## Finding a crystal with a chosen ionisation energy among films with (010) faces

Among 14 films with (010) faces, we look for one whose ionisation energy comes to 5.458 eV, allowing 0.100 eV either way. We calculate the ionisation energy with HSE06@PBE in GPAW 26.7.0, one crystal at a time. The crystal structures used here were relaxed beforehand with a different method, PBEsol. Before we begin, it helps to look at the band gap of each candidate. The values come from earlier calculations and are shown below.

| candidate | crystal structure | film | band gap (eV) |
|---|---|---|---|
| SnS(010) | Pnma | 4.0 Å | 1.82 |
| HfWN2O2(010) | Pc | 15.1 Å | 2.86 |
| KCSN(010) | – | 13 Å, S at the surface | 5.29 |
| Al2Ga3As5(010) | Cm | 8.1 Å | 1.70 |
| Al3AsP2(010) | Imm2 | 11.7 Å | 1.73 |
| ZrSiN2F2(010) | Fdd2 | 9.8 Å | 4.23 |
| AgBi2S3Br(010) | P2_1/m | 6.0 Å | 1.74 |
| GePbSeS(010) | Pmn2_1 | 11.5 Å | 1.02 |
| YAl2InN4(010) | – | 12 Å, Y at the surface | 1.90 |
| ZnCd3HgTe5(010) | Cm | 6.8 Å | 2.09 |
| Al2GaP3(010) | Imm2 | 17.4 Å | 1.84 |
| AlGa3As2P2(010) | Cm | 3.9 Å | 2.46 |
| ZrHfO4(010) | P2_1/m | 5.2 Å | 4.67 |
| PbCl2(010) | Pnma | 4.5 Å | 4.13 |

Earlier results for films with (010) faces show that those with a larger band gap mostly have a higher ionisation energy as well. We can use this to guide our choice among the candidates.

We begin the search with Al3AsP2(010). The result is 5.948 eV.

To bring the value down, a crystal with a smaller band gap is needed. GePbSeS(010), with a band gap of 1.02 eV, gives 3.702 eV.

A linear estimate from the last two results suggests a band gap of about 1.58 eV. Among the crystals still left, Al2Ga3As5(010) is nearest, at 1.70 eV. Its result is 5.524 eV.

This lies close enough to 5.458 eV, so the search ends with this crystal after three runs.